This search fixes the thickness of a film with (100) faces for which Si2CN4 (Aea2) reaches a band gap of 3.682 eV, give or take 0.005 eV. Calculations: PBE, GPAW 26.7.0. Before these calculations, another method, PBEsol, relaxes the crystal structures. The only settings we can calculate are 5.5, 8.3, 11 and 13.8 Å.

We start at 13.8 Å and get 3.695 eV. Since the first run already uses an extreme setting and its value is too high, the search can only move one way. 11 Å is next and gives 3.683 eV. The value is close enough to 3.682 eV, so the search closes after two runs.